The goal is to find the biaxial strain in the (100) plane at which the volume per atom for InGe2SbTe5 (Cm) comes to 32.6 Å³, within 0.1 Å³. I ran PBE calculations in Quantum ESPRESSO 7.5 at several settings. Only 0, +1.5, +3 and +4.5 % are available as settings for the runs, so intermediate values can't be checked directly.

First run: +3 %, giving 34.5 Å³.

As the value is too high and stretching a crystal usually gives it more volume, the search shifts to +1.5 %. That run gave 33.5 Å³.

A straight-line fit to the last two runs points to about +0.2 %. The nearest setting is 0 %, with a result of 32.6 Å³.

This one is inside the tolerance, which ends the search.